**Which of the crystals of two elements has the wanted minimum direct gap**

There are 11 crystals of two elements to choose from. We look for one with a minimum direct gap of 3.9 eV, within 0.2 eV, calculating one candidate at a time with r2SCAN in the unnamed code.

The mean atomic mass of every candidate is already known. The table lists it.

\begin{tabular}{lr}
\hline
candidate & mean atomic mass (u) \\
\hline
In2S3 (I4\_1md) & 65.16 \\
TiO2 (P3\_121) & 26.62 \\
AgCl (rock salt) & 71.66 \\
Zn3P2 (P4\_2/nmc) & 51.62 \\
InP (R-3m) & 72.90 \\
SiO2 (P4\_2/mnm) & 20.03 \\
I2O5 (P2\_1/c) & 47.69 \\
CeO2 (I4\_1/amd) & 57.37 \\
GeSe2 (C222\_1) & 76.86 \\
Ag3P (ReO3 type) & 88.65 \\
CO2 (P2\_1/c) & 14.67 \\
\hline
\end{tabular}

Among crystals of two elements, a higher mean atomic mass has in earlier results mostly gone together with a smaller minimum direct gap. The search draws on this tendency. We begin with I2O5, which gives 3.3 eV. The result falls short of the target. We therefore turn to TiO2, whose mean atomic mass of 26.62 u is lower. Its value is 4.0 eV. This value is close enough to the target of 3.9 eV. The search among the crystals ends here.